Which of 11 crystals of space group Imm2 that contain oxygen has a band gap of 2.55 eV, to within 0.20 eV? The band gap is calculated with PBE in CP2K, one candidate at a time.

We begin with the mean nearest-neighbour distance of each candidate, known from previous calculations and set out below.

| candidate | mean nearest-neighbour distance (Å) |
|---|---|
| Si2N2O | 1.677 |
| CaMgTi2O6 | 1.985 |
| Sr2RuS2O2 | 2.328 |
| SrCaTi2O6 | 2.028 |
| Zn6SiGeO2 | 2.226 |
| BaSrPb2O6 | 2.291 |
| KScCuO3 | 2.011 |
| Ge2N2O | 1.814 |
| BaCaSn2O6 | 2.194 |
| Zr2Si3O10 | 1.701 |
| NaLaZr2O6 | 2.160 |

Among crystals of space group Imm2 that contain oxygen, a larger mean nearest-neighbour distance has mostly gone with a smaller band gap in earlier results, and this guides which candidate to try.

Starting with SrCaTi2O6, the calculation gives 2.21 eV.

The target has not been reached, and so the next choice is CaMgTi2O6, with a smaller mean nearest-neighbour distance (1.985 Å). This gives 2.34 eV.

The result is below the target. The next candidate should have a smaller mean nearest-neighbour distance, and Ge2N2O, at 1.814 Å, gives 2.42 eV.

This is the crystal we were looking for, so the search ends here.